### Search among crystals that contain potassium for a prescribed band gap

From a set of 12 crystals that contain potassium, a crystal with a band gap of 6.124 eV, within 0.200 eV, is to be found by successive r2SCAN+D3(BJ)-ATM calculations with the unnamed code. For each candidate, the mean nearest-neighbour distance obtained in earlier calculations is summarised in the table below.

```
candidate             structure  mean nearest-neighbour distance (Å)
KBa4P3O                  I4/mcm                                2.662
K4CdP2                     R-3m                                2.897
K2La2ZrSn3O12              I4mm                                2.181
K4CdAsP                     R3m                                2.930
KNbO3          cubic perovskite                                2.160
KClO3                       R3m                                1.768
KF                    rock salt                                2.646
KSi2BO6              P2_12_12_1                                1.646
K2PdC2                    P-3m1                                2.092
KTaO3          cubic perovskite                                2.157
KNbO3                       R3m                                2.066
K2Al2Sb2O7                P-3m1                                1.951
```

Candidates are selected on the basis that, for crystals that contain potassium, earlier results mostly link a larger mean nearest-neighbour distance with a smaller band gap. A value of 1.961 eV is obtained for KNbO3 (cubic perovskite), the first candidate. A smaller mean nearest-neighbour distance is sought next because the value is too low, and KSi2BO6, with a mean nearest-neighbour distance of 1.646 Å, gives 6.252 eV. This result is within the tolerance, so this crystal was identified as the one sought.